**Search over strain along [001] under uniaxial stress for a target band gap of AlGaIn2As4 (P-42m)**

For AlGaIn2As4 (P-42m), the strain along [001] under uniaxial stress is varied until the band gap is within 0.01 eV of 0.26 eV. All runs use PBEsol+D3(BJ) in GPAW. Crystal structures were relaxed with r2SCAN before these calculations. The permitted settings are -0.8, 0, +0.8 and +1.6 %. No other values can be requested.

The search starts at +0.8 %, which gives 0.19 eV. This is too low. A single run does not show which direction raises the value, so a second run is made at +1.6 %. It gives 0.15 eV. A straight line through the last two runs reaches the target at about -0.60 %. The nearest available setting is -0.8 %, which gives 0.25 eV. This is within the tolerance, and the search ends.